# Matching a target elastic constant C11 within a set of crystals of three elements

Sequential PBEsol calculations in VASP are used to identify, among 11 crystals of three elements, a crystal with an elastic constant C11 of 200 GPa within 20 GPa. The mean nearest-neighbour distance of the candidates, known from previous calculations, is listed below.

| candidate | structure | mean nearest-neighbour distance (Å) |
|---|---|---|
| AlIn3N4 | Pm-3m | 2.27 |
| LaYTe3 | P3m1 | 3.12 |
| Mg2TeSe | R3m | 2.63 |
| LuTiN2 | P4/mmm | 2.22 |
| ScIrSi3 | I4mm | 2.44 |
| TlNi2S2 | I4/mmm | 2.43 |
| V4CN3 | Pm-3m | 2.04 |
| RbScSe2 | R-3m | 2.88 |
| Y2MgS4 | spinel | 2.55 |
| HfNbC | R3m | 2.19 |
| NiAsSe | P2_13 | 2.39 |

Previous results for crystals of three elements establish a tendency for the elastic constant C11 to be lower where the mean nearest-neighbour distance is larger. The search makes use of this. Starting with Y2MgS4, the elastic constant C11 is 88 GPa. The result is too low. Next is a crystal with a smaller mean nearest-neighbour distance: NiAsSe, with 2.39 Å. It gives 228 GPa. Assuming a straight line through the last two results, the target lies at a mean nearest-neighbour distance of about 2.42 Å. TlNi2S2 (2.43 Å) is closest and yields 97 GPa. We find no crystal that meets the criterion. The expected mean nearest-neighbour distance lies between 2.39 Å and 2.43 Å, as inferred from the computed values and the rule used to select candidates. None of the candidates not yet computed has a mean nearest-neighbour distance in that range. The closest computed value, 228 GPa, belongs to NiAsSe.